For TaAs (NiAs type), we vary the share of As replaced by P until the lattice parameter c matches 6.8266 Å within 0.0080 Å. All runs use PET-OMAD-S in UPET. The available settings are limited to 0, 33.3, 50, 83.3 and 100 %.

Our starting point is 50 %, with a result of 6.8007 Å. The result lies below the target, so we probe 0 % to see which way the value moves. This run gives 6.9623 Å. Since the results at 0 % and 50 % bracket the target, we calculate at 33.3 % in between and obtain 6.8407 Å. None of the available settings gives a result within the tolerance. The results for the neighbours 33.3 % and 50 % enclose the target of 6.8266 Å, and 33.3 % lies nearest with 6.8407 Å. Interpolating linearly between them gives roughly 39 % for the target.